**Which strain along [001] under uniaxial stress gives BaLiAgGeSe4 (I-4) the wanted band gap**

We searched for the strain along [001] under uniaxial stress that gave BaLiAgGeSe4 (I-4) a band gap of 1.26 eV, within 0.01 eV. The calculations used r2SCAN in the unnamed code. Runs were possible only at 0, +1, +2 and +3 %.

A first run at +2 % came out at 1.23 eV. The result fell short. We needed a second point, so we ran at +1 %. The value was 1.20 eV. A linear estimate put the target at about +3.0 %. The next run used +3 %, the nearest setting. Result: 1.26 eV. That fell within the tolerance. No further run was needed.